### Search among crystals of three elements for a target volume per atom

Which of 12 crystals of three elements has a volume per atom of 13.11 Å³, within 0.40 Å³? Candidates are calculated one at a time with HSE06 in the unnamed code.

Below, each candidate is listed with its known mean atomic mass.

```
candidate          mean atomic mass (u)
CuInS2 (I-42d)                       61
InCu2Au (P4/mmm)                    110
Ti2GeC (P6_3/mmc)                    45
Al2AgAu (Pm)                         90
Ga7InSb8 (F-43m)                     99
InRuPb (Imma)                       141
MnGaRu2 (Heusler)                    82
TaInO4 (P2/c)                        60
MgSnO3 (R-3)                         38
TiTa3Si2 (Fmm2)                     108
SrZrO3 (Imma)                        45
Ir3RuO8 (Immm)                       67
```

The choice of candidates is guided by earlier results for crystals of three elements. In these, the volume per atom is mostly larger when the mean atomic mass is higher. The search starts with InCu2Au, which gives 15.67 Å³. The value lies above the target. The next choice is Ga7InSb8, with a lower mean atomic mass of 99 u. It gives 29.69 Å³. The rule of thumb fails for Ga7InSb8, whose result moved away from the target. The mean atomic mass does not account for everything. Since the value is too high, MgSnO3 is taken next for its lower mean atomic mass of 38 u. The result is 11.25 Å³. Too low a result calls for a higher mean atomic mass. The candidate Ti2GeC, at 45 u, gives 13.10 Å³. This value is within the tolerance. The search ends with this crystal, after four runs.